Which pressure brings the band gap of MgZn2SeS2 (P3m1) to its target value

The question for this part of the work was at what pressure the band gap of MgZn2SeS2 (P3m1) comes to 2.14 eV, within 0.01 eV. We answered it with PBEsol calculations in SIESTA. Only the settings 0, 1, 2, 3 and 4 GPa were available for runs, and no values between them have been computed.

The first run, at 0 GPa, gave 1.92 eV. Since the first result was too low and had come from a setting at the edge of the range, every remaining candidate lay on a single side of it. The search moved to 1 GPa, and this run gave 1.98 eV.

A straight line through the last two runs reaches the target at about 3.7 GPa. The nearest available setting is 4 GPa, and the run there gave 2.14 eV. Since this is within the tolerance, the search was complete.